## Elastic constant C12 across crystals of space group P3m1 that contain cadmium: finding a crystal with a set value

Among 14 crystals of space group P3m1 that contain cadmium, we search for one with an elastic constant C12 of 18 GPa within 2 GPa, calculating each candidate separately with SevenNet-0 in SevenNet 0.13.0. Here are the candidates together with their formation energy, taken from earlier calculations.

```
candidate,formation energy (eV/atom)
Li6Ga5Cd,-0.311
Mg2ZnCd3Se2S4,-0.880
Cd2SbBr,-0.384
MgZn2Cd3Se2S4,-0.767
Cd3HgSe2S2,-0.508
Mg2Zn3Cd3O8,-1.569
CdSiSbN,0.054
MgZn4CdO6,-1.567
MgZn5Cd2S8,-0.821
Li6Tl5Cd,-0.206
MgCd5Se3S3,-0.751
MgZnCdO3,-1.672
Cd8Te4SeS3,-0.531
Cd2AsI,-0.326
```

For crystals of space group P3m1 that contain cadmium, a higher formation energy mostly goes with a lower elastic constant C12, as earlier results show. We use this to choose. Starting with Cd2SbBr, the calculation gives an elastic constant C12 of 35 GPa. To bring the result down, the search picks a crystal with a higher formation energy: Li6Tl5Cd (−0.206 eV/atom). It gives 18 GPa. Since this crystal meets the target, the search is complete after two runs.